Using PBE in CP2K, I vary the pressure until the band gap of RbI (rock salt) is 3.696 eV to within 0.010 eV. Runs are possible at 0, 0.5, 1 and 1.5 GPa and at no other setting.

I started at 1 GPa and got 3.789 eV. The value is above the target. To find out which way to move, I ran 0.5 GPa, which gives 3.695 eV. That matches 3.696 eV within tolerance. Done. Between the runs, an interpolation puts exactly 3.696 eV at about 0.505 GPa.